We determine the biaxial strain in the (0001) plane for which the mean nearest-neighbour distance of BiFeO3 (R3c) comes to 2.0876 Å, within 0.0020 Å, by a sequence of calculations with CHGNet 0.3.0 in the chgnet package. At settings other than -1.5, 0, +1.5 and +3 %, no runs could be done.

The first run, at 0 %, gives 2.0678 Å. It is known that stretching a crystal usually moves its atoms apart. With the current value too low, the search therefore moves to +1.5 %, where the result is 2.0790 Å. Drawing a straight line through the two most recent results gives an estimate of about +2.7 %. At the nearest available setting, +3 %, the value is 2.0865 Å. Since this value satisfies the tolerance, the search terminates after three runs.